## Crystals that contain tin: search by mean nearest-neighbour distance

Target: mean nearest-neighbour distance = 2.2335 Å ± 0.0400 Å. Candidates: 15 crystals that contain tin. Method: PBE in VASP, one candidate per run. The mean atomic mass of each candidate, known beforehand, is given in the table.

| candidate | structure | mean atomic mass (u) |
|---|---|---|
| CaSnSeO2 | Amm2 | 54 |
| Mg3SnPb2Se6 | C2/m | 90 |
| VCr2Sn | Ama2 | 68 |
| Al2SnO5 | P-1 | 32 |
| MgSnSeS | P4/mmm | 64 |
| Mg3Si2Ge2SnN8 | P1 | 32 |
| Mg3ZnSi2Sn2N8 | C2 | 34 |
| Cs4SnPCl3 | P-6m2 | 88 |
| Ni2RuSn | Heusler | 84 |
| Mg4GeSnO8 | P3m1 | 30 |
| Hf2Sn2S5O3 | Cm | 67 |
| Ca3ZrSn2O9 | Cmmm | 40 |
| Sn3PbS4 | R-3m | 86 |
| InCu3Ag2Sn2 | Pm | 95 |
| SnSb2P2I2 | R3m | 97 |

Rule from earlier results, limited to crystals that contain tin: a higher mean atomic mass mostly goes with a larger mean nearest-neighbour distance. This rule guides the choice. The first candidate is InCu3Ag2Sn2, with a mean nearest-neighbour distance of 2.7065 Å. The value is above the target, which calls for a lower mean atomic mass. Hf2Sn2S5O3, at 67 u, gives 2.2105 Å. This is the crystal sought. The search is complete after two runs.